Finding the biaxial strain in the (100) plane that gives Mg2Cd3HgTe6 (Cm) the wanted mean nearest-neighbour distance

The question was at which biaxial strain in the (100) plane the mean nearest-neighbour distance of Mg2Cd3HgTe6 (Cm) comes to 2.8439 Å, within 0.0010 Å. I answered it by calculations with PBE in VASP 6.6.1. As it stands, we can compute results at 0, +1, +2 and +3 % and at no other settings.

I began at 0 %, which gave 2.8397 Å. It is known that stretching a crystal usually moves its atoms apart. As the value was too low, the next run used +2 %, and the result was 2.8532 Å. A linear estimate from the last two runs places the target at about +0.6 %. I ran the nearest available setting, +1 %, and obtained 2.8465 Å. The target of 2.8439 Å falls between the results for the neighbouring settings 0 % and +1 %. Since neither result is within the tolerance, no setting qualifies. The best available is +1 %, with 2.8465 Å, and a linear estimate between the two results gives about +0.6 %.